Searching crystals of two elements for a chosen maximum zone-centre phonon frequency without LO shift

Here the question is which of 13 crystals of two elements reaches a maximum zone-centre phonon frequency without LO shift of 1068.9 cm⁻¹, within 30.0 cm⁻¹. The candidates are calculated with AM05 in VASP, one at a time.

Each candidate's volume per atom has been calculated before, and the values are summarised below.

```
candidate	volume per atom (Å³)
HfTa (P4/mmm)	19.46
PbS (rock salt)	25.96
AlNi (CsCl type)	11.72
BeO (P4_2/mnm)	7.18
Mg2Ge (antifluorite)	21.62
GaIr3 (Cu3Au type)	14.02
ZrC (rock salt)	12.70
In2Pd (P4/mmm)	20.80
Li3N (P6/mmm)	11.05
Li2S (antifluorite)	15.42
BN (zinc blende)	5.86
ZnTe (zinc blende)	28.22
SiGe (P3m1)	21.53
```

The choice is guided by earlier results for crystals of two elements. In these, a larger volume per atom mostly comes with a lower maximum zone-centre phonon frequency without LO shift. The first candidate is In2Pd, with a maximum zone-centre phonon frequency without LO shift of 174.9 cm⁻¹. That is too low, so the next candidate should have a smaller volume per atom: BN, at 5.86 Å³. It gives 1052.1 cm⁻¹. With this result the search ends: this crystal is the one that was looked for.